Here we search among 15 crystals that contain gallium for a crystal with a minimum direct gap of 3.013 eV, give or take 0.200 eV. Each candidate is calculated separately with PBE0@PBE in GPAW 26.7.0. It is important to know that the atomic positions and cell shapes came from an earlier relaxation with PBEsol.

Before calculating anything, we collect the known mean atomic mass of every candidate in a table.

| candidate | mean atomic mass (u) |
|---|---|
| Ga3InP4 (Cm) | 55.99 |
| SrGaSiH (P3m1) | 46.61 |
| Al5GaP3N3 (Cm) | 28.30 |
| AlGaInN3 (P3m1) | 42.26 |
| SrGa2O4 (Cc) | 41.58 |
| BaGa2As2 (P2_1/c) | 85.32 |
| AlGa3SbAs2P (Pm) | 67.34 |
| Al3Ga2InN6 (Cm) | 34.94 |
| Ga2CdSe4 (I-4) | 81.11 |
| AlGaO3 (R-3) | 28.94 |
| GaBO3 (R-3c) | 25.71 |
| AlGa5As6 (P3m1) | 68.76 |
| AlGa2P3 (Cm) | 43.23 |
| Ga3SbP2 (I-4m2) | 65.48 |
| AlGaO3 (R3) | 28.94 |

We can let earlier results guide the search. Among crystals that contain gallium, those with a higher mean atomic mass have mostly shown a smaller minimum direct gap.

We begin with GaBO3, whose minimum direct gap comes out as 6.819 eV. This is too high, so we next try a crystal with a higher mean atomic mass: AlGa3SbAs2P, whose mean atomic mass is 67.34 u. It gives 1.892 eV. Estimate by straight line: mean atomic mass ≈ 57.87 u. Next Ga3InP4 (55.99 u): 2.711 eV. A linear estimate from the last two results gives a mean atomic mass of about 51.80 u. The closest remaining candidate is SrGaSiH, at 46.61 u. The result is 2.326 eV. The result for SrGaSiH has moved away from the target, against our rule of thumb, which shows that the mean atomic mass is not all that matters. We continue the search from here. To bring the value up toward the target, we pick a crystal with a lower mean atomic mass, namely SrGa2O4 with 41.58 u. It yields 5.428 eV. From a linear estimate based on the last two results, the target lies at a mean atomic mass of about 45.50 u. Among those left, AlGa2P3 is nearest (43.23 u) and gives 2.979 eV. Since this result falls within the tolerance, we have found the crystal that matches 3.013 eV, after six runs.